The question is which of 13 elemental crystals has an elastic constant C33 of 194 GPa, within 20 GPa. I answer it by calculating the candidates one after another with LDA in VASP.

Earlier calculations already provide the volume per atom of each candidate. I list these values here.

```
candidate	structure	volume per atom (Å³)
S	P3_221	21.24
Zr	P6/mmm	21.63
Ru	hcp	13.13
Y	hcp	29.87
Se	P3_221	23.01
Al	hcp	16.02
Co	hcp	10.00
Ga	I4/mmm	17.01
Ti	P6/mmm	15.80
Si	I4/mmm	20.93
Ta	P6/mmm	17.63
Se	P3_121	23.03
In	I4/mmm	24.71
```

To choose the next candidate, I relied on earlier results for elemental crystals: in these, a larger volume per atom mostly comes with a lower elastic constant C33.

The first candidate is S, with an elastic constant C33 of 135 GPa. The value is below the target. I therefore chose Ta, with its smaller volume per atom of 17.63 Å³, and got 448 GPa. From a linear estimate over the last two runs, the volume per atom should be about 20.56 Å³. The closest remaining candidate is Si at 20.93 Å³, which gives 191 GPa. With this result, I have found the crystal I was looking for, after three runs.